**Adjusting pressure to reach a target minimum direct gap in NaBr (rock salt)**

This search looks for the pressure that brings the minimum direct gap of NaBr (rock salt) to 4.407 eV within 0.040 eV. All runs use LDA in PySCF. All structures come from an earlier relaxation with PBE. Runs are possible only at the following settings: 0, 2, 4, 6 and 8 GPa.

Starting at 0 GPa, the calculation gives 3.633 eV. Too low at the extreme setting means the remaining settings are all on one side. The next run uses 2 GPa and returns 3.873 eV. Following a linear estimate from the last two results, the target lies near 6.4 GPa, so the next run is at 6 GPa. It gives 4.251 eV. The linear estimate through the last two points is about 7.7 GPa. At 8 GPa, the nearest setting available, the result is 4.412 eV. This lies within the tolerance, so the search ends here.